Selecting a crystal from the crystals of the CdI2 type by its maximum zone-centre phonon frequency without LO shift

To find a crystal among 12 crystals of the CdI2 type with a maximum zone-centre phonon frequency without LO shift of 530.0 cm⁻¹ (within 10.0 cm⁻¹), candidates were calculated one after another at the PET-OMat-S level using UPET.

The mean nearest-neighbour distance of each candidate is known from earlier calculations and is listed in the following table.

```
candidate  mean nearest-neighbour distance (Å)
AgW2                                      2.66
V2N                                       2.00
Al2Ni                                     2.48
MgAl2                                     2.89
VMn2                                      2.43
Nb2N                                      2.19
Mg2Co                                     2.64
In2Ni                                     2.67
WMo2                                      2.74
NbMo2                                     2.77
Ta2N                                      2.19
NiRu2                                     2.62
```

Among crystals of the CdI2 type, a larger mean nearest-neighbour distance has mostly gone with a lower maximum zone-centre phonon frequency without LO shift in earlier results, and the choice of candidates is guided by this.

1. The search starts with NiRu2, which yields a maximum zone-centre phonon frequency without LO shift of 240.6 cm⁻¹.
2. As the result is too low, Nb2N was taken next because of its smaller mean nearest-neighbour distance, 2.19 Å, and it gives 523.3 cm⁻¹.

The search therefore ends with this crystal, which is the one that was sought.